Among 13 elemental crystals, which one reaches a basal-plane product of resistivity and mean free path of 4.02 ×10⁻¹⁶ Ω m², within 0.40 ×10⁻¹⁶ Ω m²? We calculate the basal-plane product of resistivity and mean free path with PBE in VASP, candidate by candidate.

The following table lists the volume per atom of the candidates. All values come from earlier calculations.

| candidate | structure | volume per atom (Å³) |
|---|---|---|
| Bi | hcp | 31.63 |
| Tc | hcp | 14.41 |
| Li | R-3m | 20.30 |
| Ni | fcc | 10.90 |
| Mg | hcp | 22.85 |
| La | P6_3/mmc | 37.25 |
| Sc | hcp | 24.65 |
| La | hcp | 37.68 |
| In | R-3m | 27.95 |
| Ir | hcp | 14.58 |
| Sr | hcp | 55.25 |
| Al | P6/mmm | 17.15 |
| Sn | I4_1/amd | 28.31 |

We know something from earlier results. In elemental crystals, the basal-plane product of resistivity and mean free path is mostly larger when the volume per atom is larger. The search uses this.

The search begins with Ir, which gives 5.00 ×10⁻¹⁶ Ω m².

We are above the target. We pick a crystal with a smaller volume per atom. That is Tc, with 14.41 Å³, and it gives 5.66 ×10⁻¹⁶ Ω m².

The result for Tc moved away from the target, against the rule of thumb. So the volume per atom is not all that counts. The search continues. We are above the target. We pick a crystal with a smaller volume per atom. That is Ni, with 10.90 Å³, and it gives 4.17 ×10⁻¹⁶ Ω m².

This crystal is the one sought. The search took three runs.